At which pressure does the volume per atom of Pd4SiGe3 (P2_1/m) come to 15.203 Å³, within 0.050 Å³? Calculations with r2SCAN, run in the unnamed code, are used to settle this. Calculations are limited to a fixed set of settings, namely 0, 3, 6, 9 and 12 GPa.

A first calculation at 0 GPa yields 15.799 Å³.

The value obtained so far is too high. Because pressure lowers the volume per atom, the search moves to 6 GPa, which gives 15.203 Å³. The value is close enough to the target, and the workflow ends the search at this point.